**Screening crystals of two elements for a chosen value of the maximum zone-centre phonon frequency without LO shift**

We have 10 crystals of two elements and want one with a maximum zone-centre phonon frequency without LO shift of 732 cm⁻¹, give or take 20 cm⁻¹. The maximum zone-centre phonon frequency without LO shift is obtained from revPBE calculations in the unnamed plane-wave code, for one candidate after another.

The following table collects the mean nearest-neighbour distance of the candidates, as found in earlier calculations.

```
candidate  structure  mean nearest-neighbour distance (Å)
Ta2O5           Cmmm                               1.9536
CaSe       rock salt                               3.0099
MoP          WC type                               2.4679
SnO2        P4_2/nmc                               2.0503
Si3Sn          P-4m2                               2.4673
TaAu7          Im-3m                               2.8769
TiO2        P4_2/mnm                               1.9657
HfO2        P4_2/nmc                               2.0718
MgTe       NiAs type                               3.0123
CaTe       rock salt                               3.2310
```

In earlier results for crystals of two elements, candidates with a larger mean nearest-neighbour distance have mostly had a lower maximum zone-centre phonon frequency without LO shift, which points the search in a useful direction.

1. We calculate CaSe first and obtain 160 cm⁻¹.
2. Since this falls short, we choose a candidate with a smaller mean nearest-neighbour distance, namely TiO2 (1.9657 Å). Its result is 755 cm⁻¹.
3. From a straight line through the last two results, the target should lie at a mean nearest-neighbour distance of about 2.0061 Å. Among the remaining crystals, SnO2 is closest with 2.0503 Å. Its result is 672 cm⁻¹.

It is worth recording where this search finishes. The bounds on the mean nearest-neighbour distance are 1.9657 Å and 2.0503 Å, fixed by the results so far and by the guiding rule, and no untried crystal falls between them. The best we managed was 755 cm⁻¹, for TiO2, after three runs in total.